Here we have 13 crystals that contain chlorine, and we look for one with a shear modulus of 21.3 GPa, within 0.6 GPa. The shear modulus is calculated for one candidate at a time with LDA in the unnamed plane-wave code.

Earlier calculations give us the mean nearest-neighbour distance of every candidate, listed here:

| candidate | mean nearest-neighbour distance (Å) |
|---|---|
| Ba4I5Cl3 (Pm) | 3.19 |
| Cu2BrCl (R-3m) | 2.51 |
| Na2BrCl (R-3m) | 2.79 |
| SrBiClO2 (Cmcm) | 2.43 |
| Pb4ICl7 (Pm) | 2.88 |
| CsPbBrCl2 (P4/mmm) | 3.02 |
| PbBiClO2 (Cmcm) | 2.45 |
| Ag2BrCl (R-3m) | 2.72 |
| MgCl2 (R-3m) | 2.47 |
| CsPbBr2Cl (P4/mmm) | 3.06 |
| Li2BrCl (R-3m) | 2.55 |
| BaBiClO2 (Cmcm) | 2.47 |
| Ba4I7Cl (Pm) | 3.33 |

Here is a helpful pattern from earlier results: among crystals that contain chlorine, the shear modulus mostly falls as the mean nearest-neighbour distance rises. So we let the mean nearest-neighbour distance guide our choice.

For Ag2BrCl, the first one we try, the shear modulus is 10.6 GPa. That is too low, so next we try a crystal with a smaller mean nearest-neighbour distance: SrBiClO2, whose mean nearest-neighbour distance is 2.43 Å. It gives 21.7 GPa. So this is the crystal we were looking for, and the search stops here after two runs.